Screening crystals of space group Imm2 that contain arsenic for a target value of the bulk modulus

Using PET-OMAD-S in UPET 0.3.1, the bulk modulus is calculated for one candidate after another, in order to find which of 9 crystals of space group Imm2 that contain arsenic reaches 57.38 GPa within 3.00 GPa. Earlier calculations provide the mean nearest-neighbour distance for every candidate, as shown below.

```
candidate,mean nearest-neighbour distance (Å)
B3SbAsP,2.061
NbBiAs2I2,2.725
AlB4As5,2.112
In2AsP,2.743
In7Sb3As3P,2.673
AlGaInAs3,2.492
Al2Ga3Sb4As,2.601
B3Sb2As,2.136
In2B3As5,2.205
```

The choice is guided by earlier results for crystals of space group Imm2 that contain arsenic: where the mean nearest-neighbour distance is larger, the bulk modulus mostly takes a smaller value. For B3Sb2As, the first candidate, the calculation gives 107.99 GPa. To lower the result, the search moves to a larger mean nearest-neighbour distance: AlGaInAs3, with 2.492 Å, gives 61.10 GPa. A straight line through the last two results puts the target at a mean nearest-neighbour distance of about 2.520 Å. Of the crystals left, Al2Ga3Sb4As comes nearest, with 2.601 Å. It gives 51.97 GPa. The search therefore ends without a match. On the evidence of the results so far and the rule that guided the search, the wanted crystal should have a mean nearest-neighbour distance between 2.492 Å and 2.601 Å, yet none of the untried candidates falls within that interval. The closest value obtained was that of AlGaInAs3, at 61.10 GPa.